### Which of the crystals that contain zinc has the minimum direct gap we need

This search covers 11 crystals that contain zinc and looks for a minimum direct gap of 1.90 eV within 0.07 eV, using PBEsol as implemented in Quantum ESPRESSO 7.5 for one candidate after another. The following table collects the volume per atom of the candidates from earlier calculations.

| candidate | volume per atom (Å³) |
|---|---|
| HfZn4SiO8 (I-4) | 12.388 |
| Zn5HgS6 (P3m1) | 20.095 |
| Zn3BeS4 (P3m1) | 17.936 |
| Zn3BeCd3Se7 (R3m) | 23.873 |
| MgZn2O3 (Cm) | 11.826 |
| Zn5Cd2Te7 (R3m) | 29.695 |
| SrZnF4 (P4/mmm) | 13.000 |
| Zn4TeSe3 (P-43m) | 23.700 |
| V2ZnO6 (C2/m) | 10.848 |
| Mg3ZnS4 (C2/m) | 16.975 |
| Zn2PbTe2Se (Cm) | 29.787 |

For crystals that contain zinc, earlier results show a minimum direct gap that is mostly smaller where the volume per atom is larger. We let this guide which candidate to try.

The first candidate is V2ZnO6. Its minimum direct gap comes out as 2.24 eV. That is too high, so next we take a crystal with a larger volume per atom: SrZnF4, whose volume per atom is 13.000 Å³. It gives 4.17 eV. This goes against our rule of thumb: SrZnF4 took us away from the target. So the volume per atom is only a rough guide, and the search goes on. To bring the value down we choose a larger volume per atom: Zn5Cd2Te7 has 29.695 Å³ and gives 0.82 eV. From the two latest results, a straight line gives a volume per atom of roughly 24.313 Å³. Among those left, Zn3BeCd3Se7 is nearest with 23.873 Å³, and its result is 0.77 eV. The result for Zn3BeCd3Se7 moved away from the target, against the rule of thumb, so the volume per atom is not all that counts. We carry on with the search. To bring the value up we choose a smaller volume per atom: Mg3ZnS4 has 16.975 Å³ and gives 1.92 eV. That is close enough to 1.90 eV, and this crystal is the one we were after.